The target is a change in volume per atom of -4.0 % for ZrTi2Pb3O9 (Cmmm), with a tolerance of 0.2 %. The setting varied is pressure, and each point is calculated with MACE-MPA-0 in MACE 0.3.16. Only 2, 4, 6 and 8 GPa can be used as settings for the runs.

At 2 GPa, the first calculation yields -1.3 %. Since the first run, at the extreme setting, came out too high, the search can only move in one direction. 6 GPa comes next and gives -3.6 %. The direction is right, so the search continues further, to 8 GPa, and obtains -4.7 %. Between the neighbouring settings 6 GPa and 8 GPa, the result crosses -4.0 %, but neither setting lands within the tolerance. The nearest result is -3.6 %, at 6 GPa. Interpolating linearly between the two gives about 6.7 GPa for the target.